Sought: one of 10 crystals of four elements with a transverse speed of sound of 1.663 km/s, within 0.100 km/s. Candidates are calculated one at a time with PBEsol in VASP. The following table gives the known mean atomic mass of each candidate.

```
candidate	mean atomic mass (u)
TiSi2SnO8 (Pmmm)	29.23
Lu2NbAlO7 (Cm)	52.89
Rb2KNaS6 (Cm)	42.54
AlB2AsP2 (I-4m2)	30.91
NaZn2TlF6 (Pmm2)	47.21
Cd5TeSe2S2 (Imm2)	91.17
Cd2Hg3Te4Se (Imm2)	141.60
Si3GeSn2N8 (R3m)	36.17
Sr2ScNbO6 (Amm2)	40.91
BiSbTe2S (Pm)	123.60
```

Earlier results for crystals of four elements show that a higher mean atomic mass mostly goes with a lower transverse speed of sound. This guides the choice of candidates. The first candidate is NaZn2TlF6, with a transverse speed of sound of 2.152 km/s. The value lies above the target, so Lu2NbAlO7 is chosen for its higher mean atomic mass, 52.89 u. It yields 2.714 km/s. Lu2NbAlO7 gives a result further from the target, contrary to the rule of thumb. So more than mean atomic mass matters. With the value above the target, a candidate with a higher mean atomic mass is needed, and Cd5TeSe2S2 (91.17 u) gives 1.711 km/s. This is within the tolerance, and the search stops at this crystal after three runs.